The aim here is to find the strain along [100] under uniaxial stress at which the mean nearest-neighbour distance of TiNiGe2 (Pmn2_1) comes to 2.4282 Å, within 0.0007 Å. Each step is a PBEsol calculation run in GPAW. Since calculations could be done at -2.25, -1.5, -0.75 and 0 % only, the question must be answered among these values.

The search opens with a run at 0 %, which gives 2.4426 Å. −1.5 % is the next choice: the value is too high, and stretching a crystal usually moves its atoms apart. It yields 2.4327 Å. A linear estimate based on the last two results gives about −2.18 %. The closest setting available is −2.25 %, and there the result is 2.4283 Å. This lies within the tolerance, so 2.4282 Å counts as reached after three runs in total.

The complete sequence of runs is set out in the following table.

| strain (%) | mean nearest-neighbour distance (Å) |
|---|---|
| 0 | 2.4426 |
| −1.5 | 2.4327 |
| −2.25 | 2.4283 |